The strain along the line at right angles to a shortest lattice vector under uniaxial stress at which GeBi2Te2S2 (single layer) reaches the mean nearest-neighbour distance I was after

At which strain along the line at right angles to a shortest lattice vector under uniaxial stress does the mean nearest-neighbour distance of GeBi2Te2S2 (single layer) come to 2.8220 Å, within 0.0006 Å? I tried to answer this with PBEsol calculations in the unnamed code. I could only run the calculations at 0, +0.8, +1.6 and +3.2 %, so the answer has to come from those settings.

At 0 %, the result is 2.8277 Å. At the edge of the available range, the first setting gives a value above the target. The search is thus restricted to one side. Setting +0.8 % is tried next and yields 2.8252 Å. Fitting a straight line to the last two runs points to about +1.82 %. The nearest setting, +1.6 %, gives 2.8218 Å. This is within the tolerance, so the search is over.

The table below lists every run I have just described, in the order in which I carried them out.

```
strain (%)  mean nearest-neighbour distance (Å)
0                                        2.8277
0.8                                      2.8252
1.6                                      2.8218
```